The search varies the strain along [111] under uniaxial stress until the mean nearest-neighbour distance of CaIn (CsCl type) matches 3.2555 Å within 0.0030 Å, using PET-MAD-S 1.6 in UPET 0.3.1. Runs are possible at -2, -1, 0, +1 and +2 % only.

A first run at 0 % returns 3.3194 Å.

So far the result is too high, and stretching a crystal usually moves its atoms apart. The next run therefore uses -2 % and yields 3.2537 Å.

This meets the target: -2 % gives 3.2537 Å, after two runs.